## Looking through crystals of space group C2/m for a given minimum direct gap

Which of these 13 crystals of space group C2/m has a minimum direct gap of 3.059 eV, within 0.200 eV? We find out by running HSE06@PBE in GPAW 26.7.0 on one candidate at a time. The structures we start from come out of an earlier relaxation with PBEsol, not with the method used here.

For each candidate, the mean atomic mass is already known. Here it is:

```
candidate   mean atomic mass (u)
Li4BrCl3                      27
NaLiAl2O4                     18
WGe2O5                        51
PbSbS2Br                      95
Pb5Te2Se3                    153
Pb7Bi4Se13                   138
Sb3Se4Br                      95
SiGe3Sn2N8                    43
Sr2WO5                        55
LiZr2SbO6                     41
Tl2TeO3                       97
Ba2LaTaO6                     69
Li2CO3                        12
```

We lean on a trend from earlier results. In crystals of space group C2/m, the ones with a higher mean atomic mass mostly show a smaller minimum direct gap, and that tells us where to look.

1. The first candidate is Pb7Bi4Se13, which gives 0.880 eV.
2. That lands too low. We choose Tl2TeO3, which has a lower mean atomic mass of 97 u, and get 3.164 eV.

Here we find it: this is the crystal we are after.